Using PET-OMat-S in UPET, we go through 13 crystals of space group Cm one by one, looking for a transverse speed of sound of 2.9 km/s within 0.1 km/s. Earlier calculations give the mean nearest-neighbour distance of each candidate, listed below.

| candidate | mean nearest-neighbour distance (Å) |
|---|---|
| Si2GeSn5 | 2.67 |
| Mg3HgSe2S2 | 2.53 |
| Si7Ge4Sn | 2.42 |
| Si9Sn | 2.38 |
| ZrCr4Mo3N8 | 2.07 |
| Si6GeSnC4 | 2.01 |
| ScGa5N6 | 1.97 |
| AlCuAg2 | 2.63 |
| Ga4In2As3N3 | 2.16 |
| GaIn4Sb2As3 | 2.65 |
| Ta2Nb2WMoC3N3 | 2.19 |
| Si7GeSn4 | 2.48 |
| AlIn6Sb2As5 | 2.65 |

In earlier results for crystals of space group Cm, the ones whose mean nearest-neighbour distance is larger mostly have a transverse speed of sound that is lower, so the mean nearest-neighbour distance is a useful guide here. To start, we calculate AlIn6Sb2As5 and get 2.2 km/s. Too low a value calls for a smaller mean nearest-neighbour distance. The candidate Si7Ge4Sn, with 2.42 Å, is calculated next and gives 3.7 km/s. A linear estimate based on the last two results gives a mean nearest-neighbour distance of roughly 2.54 Å. Among those left, Mg3HgSe2S2 is closest at 2.53 Å. Its result is 2.0 km/s. Following a straight line through the two latest results, we aim for a mean nearest-neighbour distance of about 2.47 Å. That points to Si7GeSn4 (2.48 Å), which gives 2.9 km/s. So this is the one, and no further candidates need checking.